Locating, among crystals of space group P3m1, a crystal of given lattice thermal conductivity at 300 K

Which of 14 crystals of space group P3m1 reaches a lattice thermal conductivity at 300 K of 7 W/(m K), within 1 W/(m K)? To answer this, I computed the lattice thermal conductivity at 300 K of one candidate at a time with PET-OMAD-S in UPET. Table 1 lists the Debye temperature of each candidate, taken from earlier calculations.

```
candidate   elastic Debye temperature (K)
ZnCdSe2                             215.1
Zn3CdSeS3                           286.1
BeCd2Se3                            214.8
MgCd2S3                             237.6
ScAlN2                              636.8
Cd2HgTe3                            140.0
ZrGeC2                              411.2
MgCd2Te3                            156.9
AlGaSbAs                            276.2
MgCd2Se3                            184.7
CdHgS2                              177.1
Ga3AsP2                             365.2
Ga6Sb2AsP3                          307.6
Al6Sb2AsP3                          359.5
```

For crystals of space group P3m1, previous results indicate that the lattice thermal conductivity at 300 K is mostly higher when the Debye temperature is higher. This guided my selection.

I started the search with Zn3CdSeS3, whose lattice thermal conductivity at 300 K came out as 10 W/(m K).

This is too high, so I turned to a crystal with a lower Debye temperature: MgCd2S3, whose Debye temperature is 237.6 K. It gave 9 W/(m K).

A straight line through the last two results puts the target at a Debye temperature of about 140.6 K. Of the remaining candidates, Cd2HgTe3 comes closest, at 140.0 K, and it gave 1 W/(m K).

A linear estimate from the last two results places the target near a Debye temperature of 213.2 K. The nearest remaining candidate is BeCd2Se3, with 214.8 K, which gave 3 W/(m K).

The value falls short of the target. I therefore chose a candidate with a higher Debye temperature, namely ZnCdSe2 (215.1 K), and obtained 4 W/(m K).

The search did not yield a crystal with the target value of 7 W/(m K). From the trend in my results and the rule I followed, the Debye temperature of such a crystal should lie between 215.1 K and 237.6 K, but no candidate that I have not yet computed falls there. The closest was MgCd2S3, with 9 W/(m K).